# Determination of the biaxial strain in the (111) plane that yields a prescribed band gap in Li2O (antifluorite)

The biaxial strain in the (111) plane at which the band gap of Li2O (antifluorite) reaches 4.817 eV, within 0.005 eV, is sought here by calculations with PBEsol in VASP. The settings considered here are restricted to -1.6, -0.8, 0, +0.8 and +1.6 %.

The first run, at 0 %, yields 4.857 eV. Since the value is too high and the direction of change is not yet known, a second calculation is carried out at +1.6 %, yielding 4.773 eV.

From a straight line through the two most recent results, the target is expected at about +0.76 %. The run is made at +0.8 %, the nearest available setting, and gives 4.814 eV. The result is therefore sufficiently close to the target of 4.817 eV, and no further runs were needed.